At which pressure does the volume per atom of Li5BrCl4 (Immm) reach 15.035 Å³, within 0.100 Å³? This is answered by calculations with PBEsol in VASP 6.6.1. Calculations are available only at the following settings: 0, 2.5, 5, 7.5 and 10 GPa.

Run 1 is made at 0 GPa. It gives 16.948 Å³. The present result is too high, and pressure lowers the volume per atom. This points to 2.5 GPa as the next setting. There the value comes out at 15.892 Å³. From the last two results a linear estimate of 4.5 GPa follows. The nearest available setting to this is 5 GPa, which gives 15.102 Å³. This value satisfies the tolerance, so the protocol stops at this point.